Finding the pressure that gives BP (wurtzite) a chosen Young's modulus

This search uses PBEsol in Quantum ESPRESSO to find the pressure at which BP (wurtzite) reaches a Young's modulus of 401.1 GPa within 2.0 GPa. Only a fixed set of settings is available for the runs, namely 0, 2, 4 and 8 GPa.

At 0 GPa, the starting point, the calculation yields 371.8 GPa. With the starting setting at one extreme and its result too low, the remaining options all lay in one direction. Following that direction, 4 GPa was run next and gave 387.7 GPa. The last two runs define a straight line, and it meets the target at about 7.4 GPa. Since 8 GPa is the nearest setting we can use, we run there and find 402.2 GPa. This meets the target within the tolerance, and the search stops here. All together, three runs were made.